Using PBEsol in VASP, we determined the pressure required for the c-axis Drude plasma energy of ZrAg (P4/nmm) to equal 4.472 eV within 0.020 eV. Runs are available at 0, 3, 6, 9 and 12 GPa and at no other settings.

At 0 GPa, the initial run gave a value of 4.378 eV.

The result at the limiting setting was too low, which left a single direction open for the search. The value obtained with 3 GPa was 4.459 eV.

The result is within the tolerance, and no further runs were needed. In total the search took two runs.